We ask which of 10 crystals that contain boron has an elastic constant C11 of 620.77 GPa, within 20.00 GPa, and calculate the elastic constant C11 one candidate at a time with LDA in VASP. Previous calculations supply the volume per atom for each candidate, listed here.

| candidate | volume per atom (Å³) |
|---|---|
| GaBSb2 (P3m1) | 22.4 |
| KAg2BN2 (I4/mmm) | 14.0 |
| GaB2SbAs2 (P3m1) | 17.6 |
| B2PN (P-4m2) | 8.5 |
| VB (rock salt) | 9.4 |
| MgTiB4 (P6/mmm) | 8.8 |
| BP (R-3m) | 11.4 |
| AlB2 (P6/mmm) | 8.3 |
| InBN2 (P-4m2) | 9.7 |
| B6Sb5As (P3m1) | 16.9 |

The search draws on earlier results for crystals that contain boron, in which the elastic constant C11 is mostly lower where the volume per atom is larger.

For BP, the first candidate, we obtain an elastic constant C11 of 416.69 GPa. The result falls short of the target. We therefore pick AlB2, whose volume per atom is smaller at 8.3 Å³, and obtain 605.29 GPa. The search therefore ends with this crystal after two runs.